### Which of the crystals of three elements has the wanted volume per atom

We look among 10 crystals of three elements for one whose volume per atom is 18.17 Å³, to within 0.40 Å³. Each candidate is calculated separately with rev-vdW-DF2 in VASP.

Each candidate with its mean atomic mass, which we already have:

\begin{tabular}{lr}
\hline
candidate & mean atomic mass (u) \\
\hline
Li2Mg3F8 (R-3m) & 18 \\
CrBC (R-3m) & 25 \\
GaInSb2 (P3m1) & 107 \\
GePb4C3 (Pmm2) & 117 \\
WTe3O12 (Pmm2) & 47 \\
CoNiSi2 (Pmc2\_1) & 43 \\
ReWSe4 (P-6m2) & 114 \\
Cu2TeS (P4mm) & 72 \\
CuGeO2 (Cmc2\_1) & 42 \\
AlBP2 (P-62m) & 25 \\
\hline
\end{tabular}

Earlier results on crystals of three elements link the two properties. Where the mean atomic mass is higher, the volume per atom is mostly larger as well, and this guides which candidate to try.

1. The first run, for GePb4C3, gives 21.96 Å³.
2. Too high, so we go to a lower mean atomic mass: GaInSb2 (107 u), which gives 32.57 Å³.
3. GaInSb2 went the wrong way, against the rule of thumb. The mean atomic mass does not decide everything. We continue. Since that is too high, we pick a crystal with a lower mean atomic mass, namely AlBP2 at 25 u. It gives 18.34 Å³.

That fits, so the search stops with this crystal after three runs.